### Search over thickness of a film with (100) faces for a chosen density of states near the Fermi level of ZrTa4C5 (C2/m)

At which thickness of a film with (100) faces does the density of states near the Fermi level of ZrTa4C5 (C2/m) come to 0.329 states/eV per atom, within 0.002 states/eV per atom? Calculations with PBEsol in the unnamed plane-wave code answer this. At present, the runs are limited to 4.6, 9.1, 13.7 and 18.3 Å.

At 13.7 Å, the starting run gives 0.334 states/eV per atom. The value is above the target. With only one run, the direction is not yet known, so 9.1 Å is tried next and gives 0.424 states/eV per atom.

Since the result moved in the wrong direction, 18.3 Å, on the other side, is tried next and gives 0.329 states/eV per atom. Since this lies within the tolerance of the target, no further runs are needed.

For reference, the runs described above appear in the following table in the sequence in which they were performed.

| thickness (Å) | DOS within 0.2 eV of the Fermi level (states/eV per atom) |
|---|---|
| 13.7 | 0.334 |
| 9.1 | 0.424 |
| 18.3 | 0.329 |